Which of 9 crystals of space group I-42d has a band gap of 0.894 eV, within 0.100 eV? The band gap is calculated with SG4 in VASP, one candidate at a time.

The following table lists the mean nearest-neighbour distance of the candidates. All values come from earlier calculations.

| candidate | mean nearest-neighbour distance (Å) |
|---|---|
| SiO2 | 1.617 |
| MgGeP2 | 2.373 |
| ZnSnP2 | 2.396 |
| Mg2GeO4 | 1.824 |
| MgGeBi2 | 2.768 |
| CuSiP2 | 2.239 |
| MgGeAs2 | 2.476 |
| MgGeSb2 | 2.682 |
| MgGeN2 | 1.921 |

Among crystals of space group I-42d, earlier results link a larger mean nearest-neighbour distance to a smaller band gap in most cases. This guides the search.

The first candidate is MgGeP2. Its band gap comes out at 1.193 eV. The result is too high. We turn to a larger mean nearest-neighbour distance and choose ZnSnP2 (2.396 Å). It yields 0.885 eV. This crystal meets the target of 0.894 eV. No more candidates need testing.